Goal: find the biaxial strain in the (0001) plane that brings the mean nearest-neighbour distance of YAl3 (P6_3/mmc) to 2.7920 Å within 0.0010 Å, using r2SCAN calculations in VASP 6.6.1. The settings open to me are -3.6, -2.4, -1.2 and 0 %. Nothing in between can be run.

At 0 % the result is 2.8202 Å. It is known that stretching a crystal usually moves its atoms apart. The value I have is too high, so I stepped to −2.4 % on the appropriate side and obtained 2.7962 Å. Since the change went the right way but fell short, the next setting is −3.6 %, further along. Result: 2.7913 Å. This value is acceptable, and I stopped the search.